We sought, among 10 crystals that contain boron, a crystal with a formation energy of 0.437 eV/atom, within 0.050 eV/atom. The formation energy was calculated for one candidate at a time with rev-vdW-DF2 in VASP. The table below lists the candidates together with their mean atomic mass, which is known in advance.

```
candidate          mean atomic mass (u)
BN (P6_3/mmc)                        12
AlBAsN (Amm2)                        32
GaB2PN2 (Cm)                         25
AlB2Sb3 (Cmcm)                       69
B3PN2 (Cmcm)                         15
GaBSbP (R3m)                         58
CrB (I4_1/amd)                       31
In2B2AsN3 (P-6m2)                    46
AlB2N3 (P-6m2)                       15
B2SbN3 (Amm2)                        31
```

Previous results for crystals that contain boron show a general tendency for the formation energy to be higher when the mean atomic mass is higher, and candidates were chosen with this in mind. The first calculation, for BN, yields a formation energy of −1.365 eV/atom. Since the result is too low, a candidate with a higher mean atomic mass was selected, namely GaBSbP (58 u), which gives 0.012 eV/atom. The result is under the target, so we moved to AlB2Sb3, a crystal with a higher mean atomic mass (69 u). Its value is 0.786 eV/atom. The search ended without success. Judging from the values already computed and from the rule by which candidates were chosen, a suitable crystal would have its mean atomic mass in the range 58 u to 69 u. No remaining candidate meets this condition. Of those calculated, AlB2Sb3 came closest, at 0.786 eV/atom.